Question: which of 14 crystals of three elements has a minimum direct gap of 5.321 eV, within 0.100 eV? We calculate the minimum direct gap with B1WC in VASP, one candidate at a time. The geometries come from an earlier relaxation with HSE06, not from the method used for the values.

The mean atomic mass of every candidate is already known:

```
candidate           mean atomic mass (u)
MgSiP2 (I-42d)                      28.6
GaCuTe2 (I-42d)                     97.1
TiSiO4 (P2_1)                       23.3
SiGeO4 (P2_1)                       27.5
ZrSiO4 (I4_1/amd)                   30.6
Li3VTe4 (P-43m)                     72.8
GaCuS2 (I-42d)                      49.3
ZrSiSe4 (I4_1/amd)                  72.5
Si6GeC5 (P31m)                      25.1
ZrSiS4 (I4_1/amd)                   41.3
CuInS2 (R-3m)                       60.6
Ca2GeO4 (I4/mmm)                    31.0
Na3VTe4 (P-43m)                     78.8
GaCuS2 (R-3m)                       49.3
```

For crystals of three elements, earlier results point one way: a higher mean atomic mass mostly comes with a smaller minimum direct gap. The choice of candidate follows this.

GaCuS2 (I-42d) first. Its minimum direct gap is 2.003 eV. Too low. So next a crystal with a lower mean atomic mass: TiSiO4, whose mean atomic mass is 23.3 u. It gives 5.253 eV. So this is the crystal we were looking for.